## Finding the strain along [100] under uniaxial stress that gives ZrS2 (Pca2_1) the wanted transverse strain

At what strain along [100] under uniaxial stress does the transverse strain of ZrS2 (Pca2_1) come to 0.40 % (within 0.06 %)? To find out, we ran PBEsol calculations in the unnamed code. Runs can only be done at the following settings: -1.5, -0.75, +0.75 and +1.5 %.

We start at +0.75 % and get -0.27 %. The value so far is too low. Since a crystal that is stretched in one direction usually shrinks across it, the next setting to try is -1.5 %, and it gives 0.55 %. A linear estimate from the last two runs gives about -1.09 %. The nearest setting we can use is -0.75 %, and it gives 0.27 %. Neither -1.5 % nor -0.75 % gets within the tolerance, even though the target of 0.40 % lies between their results and no other setting sits between them. -0.75 % comes closest with 0.27 %. Drawing a straight line between the two results gives about -1.10 % for the target.

Every run from the steps above, in order:

```
strain (%)  transverse strain (%)
0.75                        -0.27
-1.5                         0.55
-0.75                        0.27
```